Using GPAW at the PBE level, I search 9 crystals of the CsCl type for a degree of spin polarisation near the Fermi level of 21 %, with a tolerance of 2 %, calculating one candidate at a time. The structures used here had been relaxed beforehand with PBEsol, a different method. For guidance, the table below gives the known mean atomic mass of each candidate.

| candidate | mean atomic mass (u) |
|---|---|
| FePt | 125.46 |
| NbCo | 75.92 |
| FePd | 81.13 |
| MnCo | 56.94 |
| FeNi | 57.27 |
| TiCo | 53.40 |
| TiCu | 55.71 |
| CoRh | 80.92 |
| CoPt | 127.01 |

Since earlier results for crystals of the CsCl type mostly pair a higher mean atomic mass with a higher degree of spin polarisation near the Fermi level, I use the mean atomic mass to pick which candidate to try.

1. For the first candidate, MnCo, the calculation gives 81 %.
2. The result exceeds the target. I therefore choose TiCo, whose mean atomic mass is lower at 53.40 u, and obtain 21 %.

This crystal is the one sought, as its value is close enough to 21 % to meet the tolerance.